Using PBEsol in GPAW 26.7.0, we calculate the longitudinal speed of sound of 10 crystals of the Cu3Au type one at a time until one comes to 4.464 km/s, within 0.080 km/s. We already have the volume per atom for each candidate from previous calculations:

```json
[
  {"candidate": "YPb3", "volume per atom (Å³)": 27.6},
  {"candidate": "Al3Ir", "volume per atom (Å³)": 14.2},
  {"candidate": "ZrCo3", "volume per atom (Å³)": 12.6},
  {"candidate": "Pt3Sn", "volume per atom (Å³)": 16.1},
  {"candidate": "LuPd3", "volume per atom (Å³)": 16.3},
  {"candidate": "PdMo3", "volume per atom (Å³)": 15.0},
  {"candidate": "PtMo3", "volume per atom (Å³)": 15.1},
  {"candidate": "YPt3", "volume per atom (Å³)": 16.8},
  {"candidate": "Co3Mo", "volume per atom (Å³)": 11.2},
  {"candidate": "NiMo3", "volume per atom (Å³)": 14.0}
]
```

Among crystals of the Cu3Au type, a larger volume per atom has mostly gone together with a lower longitudinal speed of sound in earlier results, and we use this to choose.

We calculate PdMo3 first and obtain 6.141 km/s.

Too high. The next candidate, YPt3, has a larger volume per atom (16.8 Å³) and gives 4.293 km/s.

From a straight line through the last two results, the target should lie at a volume per atom of about 16.6 Å³. Among the remaining crystals, LuPd3 is closest with 16.3 Å³. Its result is 4.423 km/s.

That matches 4.464 km/s within the tolerance, so this crystal is the one sought, found after three runs.